### The ionisation energy across films that contain selenium and a match to the target

I went looking among 13 films that contain selenium for one with an ionisation energy of 6.663 eV (tolerance 0.070 eV), running VASP with HSE06 on one candidate after another. I should mention that the geometries were relaxed beforehand with r2SCAN.

For each candidate, the band gap is known from calculations done before:

| candidate | crystal structure | film | band gap (eV) |
|---|---|---|---|
| MgZn2Se3(11-20) | P3m1 | 4.1 Å | 3.51 |
| In2AgAsSe2(100) | I-4m2 | 10.7 Å | 0.19 |
| GaTlSe2(100) | I4/mcm | 8.0 Å | 1.52 |
| ZnCd4Te4Se(11-20) | R3m | 6.7 Å | 2.28 |
| CdPbTeSe(11-20) | R3m | 8.5 Å | 1.67 |
| Ge2TeSe(010) | Cm | 4.0 Å | 1.41 |
| AgSbSe(010) | Pnma | 4.3 Å | 0.81 |
| Be4CdSe2S3(11-20) | R3m | 7.2 Å | 3.67 |
| Hg5TeSe4(100) | I-4m2 | 6.6 Å | 1.26 |
| SnSe(001) | rock salt | 6.0 Å | 1.47 |
| CdSe(10-10) | wurtzite | 15.2 Å | 1.92 |
| Cd2HgTe2Se(11-20) | P3m1 | 4.5 Å | 2.36 |
| BeCdHgSe3(11-20) | P3m1 | 8.1 Å | 2.20 |

For films that contain selenium, previous results suggest that a larger band gap tends to mean a higher ionisation energy, and I picked candidates accordingly.

For BeCdHgSe3(11-20), my first calculation, I got 6.227 eV. Too low. Next I took Cd2HgTe2Se(11-20), whose band gap is larger (2.36 eV), and got 5.856 eV. Cd2HgTe2Se(11-20) went the wrong way, contrary to what I expected from its band gap. So band gap is only part of the picture, and I continued. As the last result was too low, the search moved to a larger band gap and took MgZn2Se3(11-20) (3.51 eV), giving 6.547 eV. That was too low. I tried Be4CdSe2S3(11-20) next, with a band gap of 3.67 eV, which is larger, and found 6.648 eV. So this is the crystal I was looking for, and I stopped after four runs.